Calculations with BLYP in the unnamed code were used to find the volume per atom at which Au (Pm-3m) has a pressure of 7.7 GPa, within 0.7 GPa. The answer has to be looked for among 20.761, 21.435, 23.221, 24.114 and 25.007 Å³, since runs are possible at these settings only.

The search was started at 25.007 Å³, where -6.6 GPa was obtained. The run so far gave a value that is too low, and a smaller volume means a higher pressure. This points towards 24.114 Å³, which was run next and gave -5.0 GPa. The step brought the value closer, but not close enough, so 21.435 Å³ was tried next, further in the same direction. It gave 3.8 GPa. A linear estimate from the last two runs puts the target at about 20.25 Å³, so the nearest setting available, 20.761 Å³, was used next. It gave 7.6 GPa. With this result the target of 7.7 GPa is reached within the tolerance, and the search was ended after four runs.